# How to search crystals of three elements for a target Young's modulus

Here we search among 13 crystals of three elements for a Young's modulus of 43.48 GPa. A result within 10.00 GPa counts as a match. We calculate the candidates one after another with PET-OMAD-S in UPET 0.3.1. Before we begin, it helps to look at the volume per atom of each candidate. The values come from earlier calculations and are shown below.

```
candidate     structure  volume per atom (Å³)
ScNiSb     half-Heusler                 18.32
WMo3N4            P-3m1                  9.87
Mg2TeSe           P-4m2                 29.59
CrWO6            P4/mbm                 12.19
TiAlGa           I4_1md                 15.26
Rb4I3F            Pm-3m                 44.24
MgAlAu2        P6_3/mmc                 17.60
LiNi2P2          I4/mmm                 12.65
YSc4N5             R-3m                 11.75
Ga2In5As7           R3m                 26.71
ScGaPd2         Heusler                 15.57
ReMoO6           P6/mmm                 14.69
Ag6SiSb            Pmm2                 17.38
```

Earlier calculations on crystals of three elements show a trend that guides our choice: crystals of this kind with a larger volume per atom mostly have a lower Young's modulus.

Our first choice is Rb4I3F, and the calculation gives 16.35 GPa. Too low. So the next pick has a smaller volume per atom. Mg2TeSe, with 29.59 Å³, gives 29.91 GPa. If we draw a straight line through the last two results, it reaches the target at a volume per atom of roughly 14.93 Å³. The closest remaining candidate is ReMoO6 (14.69 Å³), which gives 270.87 GPa. From a straight line through the two most recent results, we aim for a volume per atom of about 28.75 Å³. The nearest candidate left is Ga2In5As7, at 26.71 Å³, and the calculation gives 68.15 GPa. Here the search stops without a result. If we follow the rule that guided it and look at the values gathered so far, the volume per atom we are after should be between 26.71 Å³ and 29.59 Å³. No untried candidate sits inside those bounds. Of all the crystals we computed in four runs, Mg2TeSe came closest, with a value of 29.91 GPa.